The aim is to find the pressure that brings the volume per atom of SiGe7 (Cm) to 23.43 Å³ with a tolerance of 0.06 Å³. Calculations are carried out at the PBE level in GPAW. No settings other than 0, 1, 2 and 4 GPa were included in the calculations.

A first run is performed at 2 GPa and gives 22.76 Å³. The present value is too low. Because pressure lowers the volume per atom, the appropriate next setting is 0 GPa, and this yields 23.44 Å³. The result agrees with 23.43 Å³ to within the tolerance, so the search ends here, after two runs in total. Interpolation between runs places the exact target of 23.43 Å³ at approximately 0.03 GPa.